Locating a crystal with a chosen shear modulus among crystals that contain indium

The question is which of 14 crystals that contain indium has a shear modulus of 18 GPa, within 1 GPa. We calculate the shear modulus for one candidate at a time, with GFN1-xTB in tblite. The following table gives, for each candidate, the volume per atom as found in earlier calculations.

```
candidate           volume per atom (Å³)
Al3In2AsP4 (R3m)                    23.4
Ga2In3As2P3 (Imm2)                  24.8
In4As2PN (I-4)                      24.2
In4AsP3 (Amm2)                      26.9
AlIn4P5 (I-4m2)                     25.4
Al6GaInAs2P6 (Cm)                   22.1
AlGa4InAs6 (Cm)                     23.8
AlGa2In3As3P3 (Cm)                  24.1
In3As2P (Pmm2)                      27.5
AlGa3In2As3P3 (P1)                  23.5
Al2In3P5 (Imm2)                     24.2
Al8GaInP10 (Cm)                     22.0
Al2GaIn3P6 (P3m1)                   24.0
In5As3P2 (Cm)                       27.4
```

To guide the choice, we rely on a trend seen in earlier results for crystals that contain indium: where the volume per atom is larger, the shear modulus is mostly lower.

1. The first calculation, for In3As2P, gives 16 GPa.
2. That is too low, so a crystal with a smaller volume per atom is next: In4AsP3, with a volume per atom of 26.9 Å³. It gives 22 GPa.
3. A straight line through the last two results puts the target at a volume per atom of about 27.3 Å³. Of the remaining candidates, In5As3P2 (27.4 Å³) comes nearest. It gives 18 GPa.

The search is complete: this is the crystal we were after, found after three runs.